## Screening point defects in crystals that contain selenium by change in volume per atom

Which of 10 point defects in crystals that contain selenium has a change in volume per atom of 5.504 %, within 0.300 %? Candidates are calculated one at a time with MACE-MPA-0 using MACE. The table below lists the distance to the site's neighbours of each candidate. These values come from earlier calculations.

| candidate | crystal structure | defect | mean distance to neighbours (Å) |
|---|---|---|---|
| Cd3SeS2 | P-3m1 | N-doped, cell of 24 atoms | 2.4585 |
| Zn3TeSeS | Imm2 | In-doped, cell of 30 atoms | 2.5990 |
| Cu3PSe4 | Pmn2_1 | 16.7% Hg | 2.7352 |
| SbAsTe2Se | C2 | I-doped, cell of 30 atoms | 3.4030 |
| Mg2SeS | R-3m | N-doped, cell of 32 atoms | 2.3285 |
| ZnCdSeS | P3m1 | Cu-doped, cell of 36 atoms | 2.4400 |
| Zn3Cd3SeS5 | P3m1 | Bi-doped, cell of 36 atoms | 2.8073 |
| Cd3Te2Se | P3m1 | As-doped, cell of 36 atoms | 2.6588 |
| MgSe | wurtzite | Ga-doped, cell of 48 atoms | 2.5090 |
| VCu3Se4 | P-43m | 25% As | 2.3904 |

Candidates are chosen with one trend in mind. In earlier results for point defects in crystals that contain selenium, those with a larger distance to the site's neighbours mostly show a larger change in volume per atom. For VCu3Se4 with 25% As, the first candidate, the change in volume per atom is -0.314 %. This lies below the target. Next is Bi-doped Zn3Cd3SeS5, whose distance to the site's neighbours is larger, at 2.8073 Å. Its result is 2.106 %. By a straight line through the last two results, the target lies near a distance to the site's neighbours of 3.3927 Å. The next candidate is I-doped SbAsTe2Se, with 3.4030 Å. It gives 5.710 %. This crystal is the one that was searched for.